This entry tracks a search for the biaxial strain in the (001) plane that brings the strain normal to the plane of AlInCdO4 (Imma) to 2.960 %, within 0.300 %, using PET-OMat-S calculations in UPET 0.3.1. Calculations are available only at the following settings: -2.4, -1.2, +1.2 and +2.4 %.

A first calculation at +1.2 % yields −1.419 %.

The value so far is too low. Since a crystal that is stretched in a plane usually gets thinner across it, the next setting to try is −2.4 %, which gives 2.908 %. This is within the tolerance of the target, so the search stops here after two runs.